## Which share of Ca replaced by Sr gives CaGaGeH (P3m1) the wanted volume per atom

Question: at which share of Ca replaced by Sr does the volume per atom of CaGaGeH (P3m1) reach 18.6 Å³, within 0.1 Å³? Answered by calculations with revPBE+D3(BJ) in VASP. Available settings for the runs: 0, 33.3, 66.7 and 100 %. No other values can be run.

Run 1, at 33.3 %, gives 17.4 Å³. The value is below the target, and the direction is not yet known. Second run at 0 % gives 16.8 Å³. Straight-line estimate: 100 %. Next run at the nearest available setting, 100 %. Result 18.6 Å³. The target was 18.6 Å³, and this result is within tolerance. Done.

Runs, in chronological order:

| share replaced (%) | volume per atom (Å³) |
|---|---|
| 33.3 | 17.4 |
| 0 | 16.8 |
| 100 | 18.6 |